At which biaxial strain in its plane does the mean nearest-neighbour distance of TaPtS4 (single layer) reach 2.4437 Å, within 0.0010 Å? We answer this with calculations using PBE in CP2K 2026.2. We can only run the calculations at the following settings: 0, +1.5, +3 and +4.5 %. Values in between are not available.

At 0 %, the first calculation gives 2.4364 Å. The value so far is too low. Since stretching a crystal usually moves its atoms apart, the next run uses +3 %, and it gives 2.4510 Å.

A straight line through the last two runs reaches the target at about +1.5 %. The nearest setting available is +1.5 %, and it gives 2.4437 Å. This result is within the tolerance, and we are done after three runs.